This search asks which of 11 crystals of three elements has a minimum direct gap of 1.2 eV to within 0.2 eV. Candidates are calculated one by one with r2SCAN, using GPAW 26.7.0. Before these calculations, all structures had been relaxed with PBEsol. Each candidate's mean atomic mass is available in advance, as listed below.

```
candidate         structure  mean atomic mass (u)
ZrHfS4                P-4m2                  66.3
NaBiS2                 R-3m                  74.0
AlGaS3               Pmn2_1                  38.6
SrTiO3                 P4mm                  36.7
In3As2P               I-4m2                  87.5
GeTeO4                 Cmmm                  44.0
Li2HfF6               P-31m                  34.0
CeTeO          half-Heusler                  94.6
LiCdF3     cubic perovskite                  35.3
Cu3BiS3                 R-3                  70.8
Al2AsP                  R3m                  40.0
```

Earlier work on crystals of three elements shows that their minimum direct gaps mostly fall as their mean atomic masses grow, so the mean atomic mass of a candidate is a fair guide to its minimum direct gap.

For CeTeO, the first candidate, the minimum direct gap is 0.9 eV. Since the value is too low, we move to In3As2P, which has a lower mean atomic mass (87.5 u). The result is 0.4 eV. This goes against the rule of thumb, since In3As2P moved away from the target. The mean atomic mass is clearly not the only factor, and the search goes on. We need a higher value, so we choose Cu3BiS3 with its lower mean atomic mass of 70.8 u. It gives 0.9 eV. Linear estimation from the last two results points to a mean atomic mass of about 60.8 u. Next is ZrHfS4, closest at 66.3 u, giving 1.2 eV. This crystal meets the target of 1.2 eV, so the search stops after four runs.